The aim is to find the biaxial strain in the (0001) plane at which Y2Ni2SiTe (R3m) has a mean nearest-neighbour distance of 2.520 Å, within 0.002 Å. The runs use LDA in VASP. Calculations are available only at -3, -2, -1 and 0 %.

The first run is made at 0 %. The result is 2.563 Å. The result so far was too high. Since stretching a crystal usually moves its atoms apart, the next run used -1 %. It gave 2.556 Å.

The target is still further on. The next run is made at -2 %. It gives 2.538 Å. A linear estimate from the last two runs puts the target near -3.0 %. The closest setting is -3 %, which gives 2.520 Å. This is close enough to the target. The search took four runs in all.

The table below lists all runs described above, in the order in which they were made.

| strain (%) | mean nearest-neighbour distance (Å) |
|---|---|
| 0 | 2.563 |
| -1 | 2.556 |
| -2 | 2.538 |
| -3 | 2.520 |